The target is a Fermi velocity of 3.874 ×10⁵ m/s within 0.100 ×10⁵ m/s. Candidates are 12 crystals that contain tellurium, calculated successively with PBE+D3(BJ) in the unnamed plane-wave code. The mean nearest-neighbour distance of each candidate is known from earlier calculations, as listed below.

| candidate | structure | mean nearest-neighbour distance (Å) |
|---|---|---|
| NaAlTe2 | Amm2 | 2.7614 |
| HfTeS | P3m1 | 2.6506 |
| ZrTeSe | P3m1 | 2.7493 |
| ZrTeSe | R3m | 2.7662 |
| KAlTe2 | Amm2 | 2.8370 |
| Cu2TeS | P4mm | 2.3741 |
| ZrTe2 | CdI2 type | 2.8866 |
| SnTeSe | R3m | 2.9263 |
| SnTeS | R3m | 2.8234 |
| HfTe2 | CdI2 type | 2.8723 |
| SiTe2 | CdI2 type | 2.7112 |
| TiTeSe | P3m1 | 2.6066 |

Earlier results for crystals that contain tellurium show that a larger mean nearest-neighbour distance mostly goes with a higher Fermi velocity, which guides the choice. First, KAlTe2 is calculated: 5.964 ×10⁵ m/s. Since the value lies above the target, we turn to TiTeSe, whose mean nearest-neighbour distance is smaller at 2.6066 Å. It gives 3.855 ×10⁵ m/s. This is the crystal sought, found after two runs.